### Setting the band gap of Zn2GeSnO6 (R3) with the biaxial strain in the (0001) plane: a worked example

In this example we search for a value of the biaxial strain in the (0001) plane. At that value, the band gap of Zn2GeSnO6 (R3) should be 1.23 eV, give or take 0.01 eV. We use PBE in VASP for every run. Keep in mind that only a few settings are available. They are -4.5, -3, -1.5 and 0 %.

First we try 0 %. We obtain 1.15 eV. A result that is too low at the outermost setting leaves only one direction open. The subsequent run therefore used −1.5 %, for which the value was 1.23 eV. We have hit the target within the tolerance. The search is over.